## Share of Si replaced by As as a means of setting the lattice parameter a of Si (Ia-3)

At what share of Si replaced by As does the lattice parameter a of Si (Ia-3) reach 6.693 Å, within 0.004 Å? We answer this with SevenNet-0 calculations in SevenNet 0.13.0. Runs are limited to 0, 1.56, 3.12 and 6.25 %, and no intermediate settings are available.

At 3.12 %, the starting point, the result is 6.680 Å. Because this is below the target and one run cannot show the trend, a second run at 6.25 % is needed. It yields 6.701 Å. No setting meets the tolerance. The target of 6.693 Å lies between the results for the neighbouring settings 3.12 % and 6.25 %, but neither is close enough. The closer of the two is 6.25 %, with 6.701 Å, and a straight line between the two results reaches the target at about 5.1 %.